Which of 16 crystals that contain niobium has a minimum direct gap of 0.9 eV, within 0.1 eV? We calculate the minimum direct gap one candidate at a time with PBEsol in SIESTA. We start from the formation energy of the candidates, as found in earlier calculations.

| candidate | formation energy (eV/atom) |
|---|---|
| Nb2O5 (P2/m) | -2.751 |
| KNbO3 (Amm2) | -2.718 |
| SrLaNbZnO6 (F-43m) | -2.887 |
| NbAu3Se4 (P-43m) | -0.175 |
| ScNbS4 (I-4) | -1.127 |
| CaLiHfNbO6 (F-43m) | -3.004 |
| NbCu3Te3Se (R3m) | -0.191 |
| Li2TaNbO6 (Amm2) | -2.580 |
| KNbO3 (cubic perovskite) | -2.714 |
| NbGaC2 (P6_3mc) | 0.374 |
| LaNbO4 (I4_1/a) | -3.246 |
| Cs2TaNbO6 (Pmm2) | -2.705 |
| ScNbPb2O6 (Amm2) | -2.451 |
| NbCu3Te2S2 (Cmm2) | -0.357 |
| YNbO4 (P2/c) | -3.325 |
| CsNbF6 (R-3) | -3.295 |

Earlier results for crystals that contain niobium show that those with a higher formation energy mostly have a smaller minimum direct gap, which guides our choice among them.

Starting with Nb2O5, we obtain a minimum direct gap of 2.2 eV. To bring the value down, the search moves to a higher formation energy and takes ScNbS4 (-1.127 eV/atom), which gives 2.0 eV. The value is above the target. The next candidate should have a higher formation energy. NbAu3Se4 has -0.175 eV/atom, and it gives 1.1 eV. The result is above the target. Next is NbGaC2, with a higher formation energy of 0.374 eV/atom, giving 0.9 eV. The search ends here, since this crystal is the one that matches 0.9 eV.